At which share of Si replaced by Ge does the transverse speed of sound of CoNi2Si6 (Immm) come to 2.450 km/s, within 0.030 km/s? This is determined from MACE-MPA-0 calculations carried out in MACE 0.3.16. Runs can be performed at 33.3, 50, 83.3 and 100 % and at no other settings.

The search begins at 50 %, where the value is 2.669 km/s. The first result lies above the target, but the direction in which to proceed cannot be inferred from one run. At 100 %, the value is 2.324 km/s. Linear estimation from the last two results places the target near 82 %. The closest setting available is 83.3 %, where the value is 2.439 km/s. The result is within the tolerance, so the search is complete after three runs.